For Ge5C3 (P-43m), we look for the strain along [001] under uniaxial stress at which the density equals 5.572 g/cm³ within a tolerance of 0.006 g/cm³. The answer is found by running PBE calculations in VASP at several settings. Because runs are possible only at -2, -1, 0, +1 and +2 %, any setting outside this list lies beyond what the data set can address.

The first run, at 0 %, gives 5.603 g/cm³.
The value so far was too high, and since stretching a crystal usually lowers its density, the search moved to +2 %, which gave 5.545 g/cm³.
According to a linear estimate based on the last two runs, the target is reached at about +1.1 %. The nearest available setting is +1 %, where the result is 5.575 g/cm³.
This is within the tolerance of the target, so the search ended here after three runs.